The aim here is to find the biaxial strain in the (001) plane at which SrTi2PbO6 (P4/mmm) has a minimum direct gap of 1.99 eV, to within 0.01 eV. The runs were done with PBEsol in the unnamed code. Bear in mind that we can only look at 0, +0.75, +1.5 and +2.25 %, since those are the settings for which runs can be done here.

A first calculation at 0 % yields 2.06 eV.

The first run sat at one end of the available settings and its value came out too high. That leaves only the settings on one side, so the next run uses +0.75 %, which gives 2.02 eV.

A straight-line estimate through the last two runs lands at about +1.31 %. Since +1.5 % is the nearest available setting, that was run next, giving 1.99 eV.

This is within the tolerance of the target, so the search stops here after three runs.